Here 11 crystals of two elements are screened for a minimum direct gap of 3.557 eV, within 0.080 eV. The minimum direct gap of each candidate is computed separately with DD-r2SCANH in VASP. The crystal structures had been relaxed with r2SCAN before these calculations. For all candidates, the mean atomic mass is known in advance. It is listed in the following table.

| candidate | structure | mean atomic mass (u) |
|---|---|---|
| GaN | wurtzite | 41.9 |
| CdTe | zinc blende | 120.0 |
| BeTe | zinc blende | 68.3 |
| SnS2 | I-42d | 60.9 |
| ZnSe | wurtzite | 72.2 |
| ZnO | wurtzite | 40.7 |
| ZnTe | zinc blende | 96.5 |
| InS | Pnnm | 73.4 |
| AlP | zinc blende | 29.0 |
| SiSe2 | C222_1 | 62.0 |
| V2O5 | Pmmn | 26.0 |

Among crystals of two elements, a higher mean atomic mass mostly goes with a smaller minimum direct gap, as earlier results show. The search uses this to choose the next candidate. V2O5 is calculated first. The result is 4.299 eV. The result is above the target. The next candidate, GaN, has a higher mean atomic mass of 41.9 u and gives 3.540 eV. This crystal is therefore the one that was sought.